### Selecting from crystals of two elements by elastic constant C44

Which of 9 crystals of two elements has an elastic constant C44 of 19 GPa, within 2 GPa? To find out, we calculate the elastic constant C44 of one candidate after another with SevenNet-0 in SevenNet 0.13.0.

For each candidate, the mean nearest-neighbour distance is already known from previous calculations. The values are:

| candidate | mean nearest-neighbour distance (Å) |
|---|---|
| ScCd (CsCl type) | 3.0711 |
| ZrV2 (cubic Laves) | 2.7518 |
| CoMo2 (I4/mcm) | 2.4843 |
| Ti3Mo2 (R-3m) | 2.7124 |
| WSi2 (I4/mmm) | 2.6242 |
| NbW2 (I4/mmm) | 2.7453 |
| CoNi8 (I4/mmm) | 2.4761 |
| ScAs (rock salt) | 2.7468 |
| Co2Rh (CdI2 type) | 2.4798 |

In earlier results for crystals of two elements, crystals with a larger mean nearest-neighbour distance were mostly found to have a lower elastic constant C44. This is taken into account when selecting the next candidate. Starting with NbW2, we obtain an elastic constant C44 of 36 GPa. Since the value is too high, the next candidate is ZrV2, with a larger mean nearest-neighbour distance of 2.7518 Å. Its result is 1 GPa. This is too low, so a crystal with a smaller mean nearest-neighbour distance is next: ScAs, whose mean nearest-neighbour distance is 2.7468 Å. It gives 25 GPa. According to the search rule and the results of the three runs made so far, the wanted mean nearest-neighbour distance lies between 2.7468 Å and 2.7518 Å. None of the crystals not yet tried lies in that range. The search therefore ends without a match, the closest result being that of ScAs at 25 GPa.